One candidate at a time, the formation energy of 12 crystals that contain copper is calculated with r2SCAN in VASP 6.6.1 until one comes to -0.131 eV/atom, within 0.020 eV/atom. Previously calculated mean nearest-neighbour distance for each candidate:

| candidate | structure | mean nearest-neighbour distance (Å) |
|---|---|---|
| Cu2HgCl4 | I-42m | 2.3460 |
| TlCu4Se3 | P4/mmm | 2.5588 |
| GaCuHg2S4 | Aem2 | 2.3538 |
| NbCu | NiAs type | 2.4677 |
| AlCu | R-3m | 2.5868 |
| LaCu5 | P6/mmm | 2.5965 |
| LiGaNi3Cu3 | Amm2 | 2.4785 |
| AlCuIr | Imma | 2.4617 |
| TaAl5CuMo | P4/mmm | 2.6773 |
| Sr2CuSO2 | Immm | 2.1907 |
| InCuAgAu | F-43m | 2.8029 |
| Mg2Cu3Si | P6_3/mmc | 2.5605 |

Earlier results for crystals that contain copper show that those with a larger mean nearest-neighbour distance mostly have a higher formation energy. This guides the choice. The search starts with TlCu4Se3, which gives -0.250 eV/atom. The result falls short of the target. Next is a crystal with a larger mean nearest-neighbour distance, LaCu5 (2.5965 Å), which gives -0.142 eV/atom. It matches the target of -0.131 eV/atom. Search complete after two runs.